### A crystal with a chosen band gap among crystals of space group Pm-3m that contain nitrogen

Among 10 crystals of space group Pm-3m that contain nitrogen, we look for a crystal whose band gap equals 1.9 eV within 0.2 eV. Each candidate is calculated in turn with G0W0@PBE in VASP 6.6.1. All crystal structures are relaxed beforehand with PBEsol. The table collects the mean atomic mass of the candidates, which we know before starting.

<table>
<tr><th>candidate</th><th>mean atomic mass (u)</th></tr>
<tr><td>ScAl3N4</td><td>22.7</td></tr>
<tr><td>Sr3PN</td><td>61.6</td></tr>
<tr><td>Sr3SbN</td><td>79.7</td></tr>
<tr><td>Mg3NF3</td><td>20.6</td></tr>
<tr><td>Ca3PN</td><td>33.0</td></tr>
<tr><td>Mg3H3N</td><td>12.8</td></tr>
<tr><td>Ga3AlN4</td><td>36.5</td></tr>
<tr><td>Sr3BiN</td><td>97.2</td></tr>
<tr><td>YAl3N4</td><td>28.2</td></tr>
<tr><td>GaAl3N4</td><td>25.8</td></tr>
</table>

In earlier results for crystals of space group Pm-3m that contain nitrogen, the band gap is mostly smaller where the mean atomic mass is higher. This guides which candidate we examine next.

Starting with ScAl3N4, we find a band gap of 3.5 eV.

The value exceeds the target, and we choose Ca3PN, whose mean atomic mass is higher at 33.0 u. It gives 1.7 eV.

This crystal therefore matches the target of 1.9 eV, and the search stops after two runs.